Which of these 14 crystals of two elements has a mean nearest-neighbour distance of 2.7584 Å, to within 0.0500 Å? We work through them one at a time with PBEsol in VASP 6.6.1. For every candidate we already know the mean atomic mass. It is listed below.

```
candidate    structure  mean atomic mass (u)
ZrTi           WC type                  69.5
PtRe              Pmma                 190.6
Fe4Co             Fmmm                  56.5
Co4N             P-43m                  49.9
Zn3As2        P4_2/nmc                  69.2
AgIr            P4/mmm                 150.0
HfTa             P-3m1                 179.7
La2Sb           I4/mmm                 133.2
NiSb          P6_3/mmc                  90.2
Al2O3            P-4m2                  20.4
FeCo         CsCl type                  57.4
CaC2               P-1                  21.4
LuRh2      cubic Laves                 126.9
W3Si             Pm-3n                 144.9
```

Earlier results tell us that for crystals of two elements, the mean nearest-neighbour distance is mostly larger when the mean atomic mass is higher. That guides the choice here.

The first candidate is Zn3As2. Its mean nearest-neighbour distance comes out as 2.4442 Å. To bring the value up we choose a higher mean atomic mass: LuRh2 has 126.9 u and gives 2.7567 Å. The result lies within the tolerance, so this crystal is the one we wanted.